## Biaxial strain in the (100) plane and the strain normal to the plane of MgHgF4 (Cmmm)

For MgHgF4 (Cmmm), the question was at which biaxial strain in the (100) plane its strain normal to the plane would equal 0.7 %, within 0.1 %. It was answered with PBE calculations run in VASP. Runs were possible only at -1.6, -0.8, +0.8 and +1.6 %.

A first run was made at +0.8 %, giving -0.5 %. The last value was too low. The next setting, -0.8 %, was taken from the side indicated by the fact that a crystal that is stretched in a plane usually gets thinner across it, and the run gave 0.5 %. The direction was right, but the target was not yet reached, so -1.6 % came next and gave 1.0 %. Since -1.6 % and -0.8 % are neighbouring settings and their results enclosed 0.7 %, no further runs were possible. Neither was within the tolerance. The closest value, 0.5 %, came from -0.8 %, and a straight line between the two results reached the target at about -1.12 %.